Target: a lattice parameter c of 5.382 Å for ZrTi3N4 (C2/m), within 0.010 Å, set by share of Ti replaced by Hf. Runs use PBEsol in VASP. Settings other than 0, 33.3, 66.7 and 100 % are not available.

Starting at 100 % gives 5.524 Å. The first run used an extreme setting and gave a value that is too high, which leaves settings on one side only. The next is 66.7 %, giving 5.460 Å. By a straight line through the last two results, the target lies at about 26 %. Run at the nearest setting, 33.3 %: 5.378 Å. The result is within the tolerance, so the search stops here, after three runs.